We looked for a crystal with a transverse speed of sound of 2.21 km/s, within 0.04 km/s, among 9 crystals that contain antimony. Each candidate was calculated in turn with PET-OMat-S+D3(BJ) in UPET. For each candidate, the mean nearest-neighbour distance was available from previous calculations, as the table shows.

\begin{tabular}{lrr}
\hline
candidate & structure & mean nearest-neighbour distance (Å) \\
\hline
Ga4InSbAs4 & R3m & 2.496 \\
In4SbAsP2 & Amm2 & 2.610 \\
In7Sb3As4 & R3m & 2.694 \\
Ga2InSb3 & P6\_3mc & 2.689 \\
Al2InSb2As & Cm & 2.567 \\
AlInSbAs & P3m1 & 2.611 \\
Al3InSbAsP2 & Pm & 2.430 \\
Li2TaSbO6 & R3 & 1.966 \\
In4SbAs2P & P-42m & 2.634 \\
\hline
\end{tabular}

Previous results had indicated that, among crystals that contain antimony, a larger mean nearest-neighbour distance usually meant a lower transverse speed of sound, and candidates were chosen with this in view.

1. Starting with Li2TaSbO6, the calculation gave 4.08 km/s.
2. The value lay above the target. The next candidate therefore had a larger mean nearest-neighbour distance: In4SbAsP2, with 2.610 Å, which gave 2.20 km/s.

This result met the target of 2.21 km/s within the tolerance, so the crystal sought had been identified after two runs.